Target for this search: a mean nearest-neighbour distance of 2.408 Å for Si4Ge5Sn (R3m), within 0.002 Å, set by choosing the strain along [0001] under uniaxial stress. The runs are done with PET-OMAD-S in UPET. Runs are possible only at the following settings: -1.6, -0.8, 0, +0.8 and +1.6 %.

A first run at 0 % comes out at 2.415 Å. The value so far is too high. Because stretching a crystal usually moves its atoms apart, the next run uses -0.8 %, which gives 2.408 Å. Here the result falls within the tolerance around the target 2.408 Å, and the search ends.